## Matching a wanted maximum zone-centre phonon frequency without LO shift within crystals that contain iodine

Which of 10 crystals that contain iodine has a maximum zone-centre phonon frequency without LO shift of 66.59 cm⁻¹, within 8.00 cm⁻¹? The maximum zone-centre phonon frequency without LO shift is computed one candidate at a time with r2SCAN in GPAW. Candidates and their known mean atomic mass:

\begin{tabular}{lrr}
\hline
candidate & structure & mean atomic mass (u) \\
\hline
MgScSe2I & I-4m2 & 70.8 \\
NaSr2SiI & P4mm & 70.6 \\
CsI & rock salt & 129.9 \\
RbI & CsCl type & 106.2 \\
Cu4ICl3 & P-43m & 60.9 \\
Rb2PtI6 & Fm-3m & 125.3 \\
Ag3SI & R3 & 96.5 \\
Cs2SnI6 & Fm-3m & 127.3 \\
NaBiPI & R3m & 97.5 \\
Na2AgI3 & P-3m1 & 89.1 \\
\hline
\end{tabular}

Earlier results for crystals that contain iodine show that a higher mean atomic mass mostly goes with a lower maximum zone-centre phonon frequency without LO shift, which guides the choice here.

1. First candidate Ag3SI, result 248.82 cm⁻¹.
2. Too high. A higher mean atomic mass should help, so CsI (129.9 u) comes next and yields 62.03 cm⁻¹.

So this one matches 66.59 cm⁻¹, and the search ends here.